This section determines the strain along [110] under uniaxial stress at which the transverse strain of BeTe (zinc blende) reaches -0.448 %, within 0.050 %. The answer is obtained from HSE06 calculations in the unnamed code. The available runs are restricted to the settings -2.4, -1.2, +1.2 and +2.4 %.

A first calculation at +1.2 % gives -0.238 %. As the current value is too high and a crystal that is stretched in one direction usually shrinks across it, the search moves to +2.4 %. The result there is -0.478 %. This lies within the tolerance, and the search is complete after two runs. Interpolation between the runs places exactly -0.448 % at about +2.25 %.